# Locating a given maximum zone-centre phonon frequency without LO shift among crystals of three elements

The aim is to identify, among 15 crystals of three elements, a crystal whose maximum zone-centre phonon frequency without LO shift is 779.77 cm⁻¹ to within 20.00 cm⁻¹. Candidates are calculated one after another with PBEsol using the unnamed code.

The bulk modulus of each candidate is known from earlier calculations and is listed below.

| candidate | structure | bulk modulus (GPa) |
|---|---|---|
| ThAl8Ni4 | I4/mmm | 135.0 |
| Ta2Al5Cu | P4/mmm | 141.2 |
| La6InAg | P-6m2 | 42.1 |
| ZrAu7Pt | Imm2 | 174.0 |
| Al6PN5 | P31m | 171.3 |
| InCuPd2 | P3m1 | 138.8 |
| Zr3CN2 | I4/mmm | 258.2 |
| AlCu6Rh | P-6m2 | 174.6 |
| Cs2ZrI6 | Fm-3m | 11.1 |
| ZrSi5N8 | R-3m | 259.9 |
| ThNi2Si2 | I4/mmm | 164.7 |
| Al2AsP | Pm | 79.3 |
| AlIrO4 | I4_1md | 251.6 |
| AlGa4P5 | R3m | 85.4 |
| Ta2GaC | R3m | 213.1 |

Among crystals of three elements, a higher bulk modulus has mostly gone with a higher maximum zone-centre phonon frequency without LO shift in earlier results, and the search uses this as a guide.

1. Calculated first, Ta2Al5Cu has a maximum zone-centre phonon frequency without LO shift of 355.28 cm⁻¹.
2. Since the result is below target, ZrSi5N8 is chosen for its higher bulk modulus of 259.9 GPa. It gives 925.87 cm⁻¹.
3. A straight line through the last two results puts the target at a bulk modulus of about 229.5 GPa. Of the remaining candidates, Ta2GaC comes nearest (213.1 GPa) and gives 678.06 cm⁻¹.
4. A linear estimate from the last two results places the target near a bulk modulus of 232.3 GPa. The closest remaining candidate is AlIrO4, at 251.6 GPa, which yields 776.04 cm⁻¹.

The result is close enough to 779.77 cm⁻¹, so this is the crystal that was looked for. The search took four runs.